Finding the pressure at which CoNiRu2Si8 (P2/m) has the desired volume per atom

The aim is to find the pressure at which the volume per atom of CoNiRu2Si8 (P2/m) comes to 14.00 Å³, within 0.03 Å³. Calculations with PET-OMat-S in UPET are used for this. Runs may be made at 0, 1.5, 3 and 6 GPa. No other settings are possible.

The first run, at 0 GPa, gives 14.18 Å³. As pressure lowers the volume per atom, and the present result is too high, the setting 3 GPa lies on the appropriate side. Its run gives 13.92 Å³.

From a straight line through the last two points, about 2.1 GPa is expected to meet the target. The nearest setting is 1.5 GPa, and it gives 14.05 Å³. The settings 1.5 GPa and 3 GPa are adjacent, and the target, 14.00 Å³, falls between their results. Neither lies within the tolerance, so the search ends without a match. The nearest result is that of 1.5 GPa, 14.05 Å³. Linear interpolation places the target at about 2.1 GPa.

For reference, the runs are collected in the following table in the order carried out.

| pressure (GPa) | volume per atom (Å³) |
|---|---|
| 0 | 14.18 |
| 3 | 13.92 |
| 1.5 | 14.05 |